This entry determines, by PET-OMAD-S+D3(BJ) calculations in UPET 0.3.1, the biaxial strain in the (0001) plane at which Zn3SeS2 (P3m1) attains a volume per atom of 20.05 Å³ within 0.06 Å³. Calculations can be done at -1.5, 0, +1.5 and +3 % and at no other settings.

A first calculation at 0 % yields 19.64 Å³. So far the result is too low. It is known that stretching a crystal usually gives it more volume. This points me to +3 %, and that run gives 20.43 Å³.

The linear estimate through the last two points is +1.6 %. Taking the nearest available setting, +1.5 %, I obtain 20.03 Å³. This is within the tolerance, so I stop here.